## Exercise: a search through crystals of space group P-3m1 that contain carbon for a chosen elastic constant C13

We have 14 crystals of space group P-3m1 that contain carbon and want the one with an elastic constant C13 of 155.89 GPa, allowing 5.00 GPa. The elastic constant C13 is calculated with PET-MAD-S 1.6 in UPET for one candidate at a time.

Earlier calculations give the volume per atom of each candidate, listed in the table below.

| candidate | volume per atom (Å³) |
|---|---|
| Ta5VC6 | 10.7 |
| HfTa5C6 | 11.3 |
| TiNb2C3 | 10.9 |
| Nb3Mo3C2N4 | 10.7 |
| Hf2TaC3 | 12.0 |
| Ti3Al2Mo3C4 | 12.4 |
| Si2C | 13.1 |
| Hf3CN2 | 12.0 |
| Zr4Al2CN | 16.9 |
| Ti6CN5 | 9.7 |
| TiAlWC | 13.6 |
| Zr3C2 | 16.0 |
| Hf6CN5 | 11.8 |
| Ta2NbC3 | 11.2 |

We pick candidates with one trend in mind. In earlier results for crystals of space group P-3m1 that contain carbon, a larger volume per atom mostly came with a lower elastic constant C13.

First we calculate Hf2TaC3 and obtain 144.94 GPa. That is too low, so the next candidate should have a smaller volume per atom: HfTa5C6, with 11.3 Å³. It gives 186.89 GPa. Fitting a straight line through the last two results, the target lies near a volume per atom of 11.8 Å³. So we try Hf6CN5, with a volume per atom of 11.8 Å³, and obtain 155.90 GPa. We are within the tolerance now, so the search stops here with this crystal after three runs.